At which pressure does the volume per atom of TiSiC2 (P3m1) reach 11.42 Å³, within 0.03 Å³? This is determined by calculations with PET-MAD-S 1.6 in UPET. No settings other than 0, 3, 6, 9 and 12 GPa were considered in the calculations.

A first run is made at 0 GPa. It gives 11.62 Å³. The next run used 6 GPa, which gave 11.27 Å³. This setting was chosen on the side indicated by physics, since pressure lowers the volume per atom and the preceding value was too high. The last two runs, joined by a straight line, place the target at about 3.4 GPa. At 3 GPa, the nearest setting available, 11.44 Å³ is obtained. The deviation from the target is within the tolerance. The search was therefore closed.